The pressure is varied for BPO4 (I-4). The aim is a lattice parameter a of 3.882 Å, with a tolerance of 0.020 Å. SIESTA computes each run with PBEsol. The available settings are 0, 4, 8 and 16 GPa. No others can be used.

At 4 GPa, the first run yields 4.156 Å. The value so far is too high. We know that pressure usually shortens the lattice parameters. The next setting is therefore 8 GPa. It gives 4.051 Å. Draw a straight line through the last two points. It meets the target near 14.4 GPa. At 16 GPa, the closest setting, we get 3.887 Å. The target of 3.882 Å is met within the tolerance. The search stops here.